Finding a target uniaxial stress for Cr2Al (I4/mmm) by varying the strain along [100] under uniaxial stress

We want to find the strain along [100] under uniaxial stress at which Cr2Al (I4/mmm) has a uniaxial stress of 5.668 GPa, allowing 0.600 GPa either way. Each run is a calculation with r2SCAN+rVV10 in the unnamed plane-wave code. Runs are available at -2, -1, +1 and +2 % and at no other settings.

We start at +1 % and get 3.052 GPa.

It helps to recall that more stretching needs more tensile stress. With the value too low, this points us toward +2 %, which gives 5.845 GPa. We are now close enough to the target of 5.668 GPa, and the search is complete after two runs.